This section determines the biaxial strain in the (100) plane for which Zr2Ti2CoPt (C2/m) has a volume per atom of 17.169 Å³, with a tolerance of 0.040 Å³. The calculations were done with UPET 0.3.1 at the PET-OMat-S level. Calculations are available only at the following settings: -2, -1, 0, +1 and +2 %.

The search starts at -1 %, with a result of 16.989 Å³. So far the value is too low. It is known that stretching a crystal usually gives it more volume. The next setting is therefore +1 %, which gives 17.357 Å³. A straight line through the last two runs reaches the target at about 0.0 %. The nearest available setting is 0 %, which gives 17.174 Å³. This meets the target of 17.169 Å³ within the tolerance, and the search stops here.